Search among crystals that contain gallium for a crystal with the wanted band gap

Which of 8 crystals that contain gallium has a band gap of 0.33 eV, within 0.02 eV? We calculate the band gap for one candidate at a time with PBEsol in FLEUR. The following table gives the mean atomic mass of the candidates, known before the search.

```
candidate,structure,mean atomic mass (u)
AlGaInSb3,Imm2,96.13
Al2GaPt2,P3m1,102.77
Ga5Cd,P-6m2,76.84
Al2GaInN4,Pm,36.82
Sc3GaInN5,I4mm,38.94
AlGa3In2Sb6,P3m1,99.70
BaGaGeH,P3m1,70.17
GaInBSb3,P3m1,93.44
```

Among crystals that contain gallium, a higher mean atomic mass mostly goes with a smaller band gap, according to earlier results. The search uses this to choose among the candidates.

For the first candidate, Ga5Cd, the calculation yields a band gap of 0.00 eV. To bring the result up toward the target, we choose a lower mean atomic mass: BaGaGeH with 70.17 u, giving 0.18 eV. This is too low, so the next candidate has a lower mean atomic mass: Sc3GaInN5, at 38.94 u. It gives 0.39 eV. Based on the completed runs and the rule that guides the search, the wanted crystal should show mean atomic mass between 38.94 u and 70.17 u. None of the untried candidates lies in that window, so the search closes here. The nearest value belongs to Sc3GaInN5, which gives 0.39 eV.